Screening of crystals of space group P3m1 for a wanted minimum optical phonon frequency

A minimum optical phonon frequency of 39.0 cm⁻¹, to within 2.0 cm⁻¹, is the aim of a search among 13 crystals of space group P3m1. Candidates are calculated one at a time with PET-OMAD-S in UPET 0.3.1.

For each candidate, the bulk modulus from earlier calculations is shown in the table.

| candidate | bulk modulus (GPa) |
|---|---|
| Zn3Be3Se5S | 71 |
| Zn2BeS3 | 81 |
| Zn3Cd3TeS5 | 61 |
| InAgSn | 59 |
| AlIn2N3 | 148 |
| CuAsS2 | 90 |
| GaInSbN | 68 |
| Ti2NbCN2 | 264 |
| Cd6Te2SeS3 | 50 |
| Ge9Sn4C3 | 73 |
| Si4Ge3Pb2C3 | 90 |
| Ge5Sn7 | 46 |
| Al3Ga5As5P3 | 69 |

It is known from earlier results for crystals of space group P3m1 that the minimum optical phonon frequency is mostly higher when the bulk modulus is higher. The search is directed accordingly.

As the first candidate, Ge5Sn7 is calculated, and its minimum optical phonon frequency comes out as 20.5 cm⁻¹. As the value is too low, Zn3Be3Se5S is calculated next, its bulk modulus being higher at 71 GPa. The result is 38.5 cm⁻¹. The crystal sought is thus found after two runs.